**Screening films that contain vanadium by electron affinity**

This search looks for an electron affinity of 4.11 eV, within 0.03 eV, among 11 films that contain vanadium, calculating one candidate at a time with r2SCAN in GPAW 26.7.0.

From earlier calculations, the candidates have the following band gaps:

| candidate | crystal structure | film | band gap (eV) |
|---|---|---|---|
| V2O5(010) | Pmmn | 17.4 Å | 1.255 |
| NbVBi2O8(100) | I-4m2 | 11.1 Å | 2.839 |
| BiVO4(110) | I4_1/amd | 10.3 Å | 2.778 |
| NbVO5(010) | Cm | 7.4 Å | 2.264 |
| MgV2O6(010) | C2/m | 5.2 Å | 2.941 |
| LuVO4(001) | I4_1/a | 11.0 Å | 2.901 |
| LaVO4(110) | I4_1/amd | 7.9 Å | 3.273 |
| YVO4(001) | I4_1/a | 11.1 Å | 3.093 |
| V2Zn2O7(110) | C2/m | 5.0 Å | 2.813 |
| NbVO4(100) | P-42_1m | 9.4 Å | 0.583 |
| TaVO5(010) | P2_1/m | 9.3 Å | 1.452 |

The choice draws on earlier results for films that contain vanadium: there, a larger band gap usually comes with a smaller electron affinity. First calculated is YVO4(001): 4.49 eV. Since the result lies above the target, LaVO4(110) comes next, with a larger band gap of 3.273 eV. Its value is 4.11 eV. This crystal is the one sought, and the search ends.